The goal is a mean nearest-neighbour distance of 2.481 Å, within 0.020 Å. There are 12 crystals with the wurtzite structure to choose from, and each is calculated with RPBE+D3 in GPAW only when needed. The mean atomic mass of each candidate is already known and is listed below:

| candidate | mean atomic mass (u) |
|---|---|
| HgTe | 164.09 |
| ZnSe | 72.18 |
| AlAs | 50.95 |
| ZnO | 40.69 |
| ZnS | 48.72 |
| ZnTe | 96.49 |
| InP | 72.90 |
| AlSb | 74.37 |
| GaAs | 72.32 |
| CdTe | 120.00 |
| InSb | 118.29 |
| GaP | 50.35 |

For crystals with the wurtzite structure, the mean atomic mass and the mean nearest-neighbour distance mostly rise together in earlier results, with a higher mean atomic mass going with a larger mean nearest-neighbour distance. The choice below follows this.

1. Starting with ZnSe, the result is 2.458 Å.
2. That is too low, so the next candidate should have a higher mean atomic mass: InP, with 72.90 u. It gives 2.567 Å.
3. Since the result is too high, we pick a crystal with a lower mean atomic mass, namely GaAs (72.32 u), and get 2.483 Å.

This crystal matches the target of 2.481 Å within the tolerance, so it is the one we were looking for.